We look for a crystal with a density of 7.22 g/cm³ within 0.10 g/cm³ among 10 crystals of space group C2/m that contain sulfur. Each candidate gets its own PBE+D3(BJ) calculation in GPAW.

The mean atomic mass is known beforehand for every candidate, as the table shows.

| candidate | mean atomic mass (u) |
|---|---|
| NbSnS4 | 56.64 |
| Ta2SnS6 | 74.77 |
| Ta2Se3S2 | 94.70 |
| TiSnS4 | 49.14 |
| TiTaSe2S2 | 75.15 |
| W2Se3S | 106.11 |
| Cd3Bi2S2Cl8 | 73.53 |
| ZrSnS4 | 56.36 |
| HfSnS4 | 70.91 |
| TiSn2S6 | 53.07 |

Earlier results for crystals of space group C2/m that contain sulfur show that those with a higher mean atomic mass mostly have a higher density. We use this to guide the choice. We start with HfSnS4, which gives 5.28 g/cm³. The value lies below the target, so the next candidate has a higher mean atomic mass: W2Se3S at 106.11 u, giving 9.18 g/cm³. A linear estimate from the last two results suggests a mean atomic mass of roughly 88.42 u. The closest remaining candidate is Ta2Se3S2 (94.70 u), which yields 7.27 g/cm³. That matches the target 7.22 g/cm³ within the tolerance, and the search stops at this crystal after three runs.